Which of 11 crystals of two elements has a volume per atom of 13.5 Å³, within 0.6 Å³? The volume per atom is calculated with PBEsol in VASP 6.6.1 for one candidate at a time. Candidates, with mean atomic mass as already known:

```
candidate             mean atomic mass (u)
NbPt (CsCl type)                     144.0
NbCu2 (cubic Laves)                   73.3
Ag2Mo5 (Fmmm)                         99.4
B4C3 (R-3m)                           11.3
Li2Se (antifluorite)                  31.0
La3Ce (Cu3Au type)                   139.2
NbPt3 (P6_3/mmc)                     169.5
BiSe3 (P4/mmm)                       111.5
Co2Pb3 (P-4c2)                       147.9
Fe4Ni3 (Immm)                         57.1
LaCo5 (P6/mmm)                        72.3
```

The choice relies on earlier results for crystals of two elements: where the mean atomic mass is higher, the volume per atom is mostly larger.

1. Candidate 1, Ag2Mo5: volume per atom 15.7 Å³.
2. Above target. NbCu2, whose mean atomic mass is lower at 73.3 u, gives 13.3 Å³.

NbCu2 meets the target of 13.5 Å³ with 13.3 Å³, after two runs.